## Protocol: setting the volume per atom of CdCu3SiSnO8 (R3m) through the biaxial strain in the (0001) plane

We look for the biaxial strain in the (0001) plane that brings the volume per atom of CdCu3SiSnO8 (R3m) to 11.09 Å³ within 0.02 Å³, calculating with PBEsol in the unnamed plane-wave code. Within this protocol, a run can be made at each of -3, -2, -1 and 0 %, and at no setting outside this list.

The first run, at 0 %, gives 11.20 Å³. The present result is too high, and stretching a crystal usually gives it more volume. This points to -1 % as the next setting. There the value comes out at 11.12 Å³. Since the last step fell short, the search continues in the same direction to -2 %, which gives 11.04 Å³. The search ends without a match. Between -2 % and -1 % there is no further setting, and the target of 11.09 Å³ lies between their results. Neither is close enough. The nearer result belongs to -1 %, namely 11.12 Å³. Interpolating linearly, the target would be reached at about -1.4 %.